# Adjusting the biaxial strain in the (11-20) plane to set the density of Cd3TeSeS (P3m1)

For Cd3TeSeS (P3m1), the question is which biaxial strain in the (11-20) plane brings the density to 5.61 g/cm³, within 0.01 g/cm³. Runs with Stillinger-Weber in LAMMPS settle it. For this question the available settings are -3, -2, -1 and 0 %, and the answer must be drawn from among them.

Starting at −2 %, we find 5.71 g/cm³. It helps here to recall that stretching a crystal usually lowers its density. The value obtained so far is too high, so the next run uses 0 %, on the side this indicates, and yields 5.57 g/cm³. Drawing a straight line through the last two results, we expect the target at about −0.6 %. The closest setting we can use is −1 %. It gives 5.64 g/cm³. Here the search finds no suitable setting. The target of 5.61 g/cm³ falls between the results for −1 % and 0 %, yet both miss it by more than the tolerance. The best available choice is −1 %, with 5.64 g/cm³. Linear interpolation between the two results suggests the target would be met at about −0.6 %.

It is useful to see the whole sequence at once, and the table below gives each run in the order in which it was made.

| strain (%) | density (g/cm³) |
|---|---|
| −2 | 5.71 |
| 0 | 5.57 |
| −1 | 5.64 |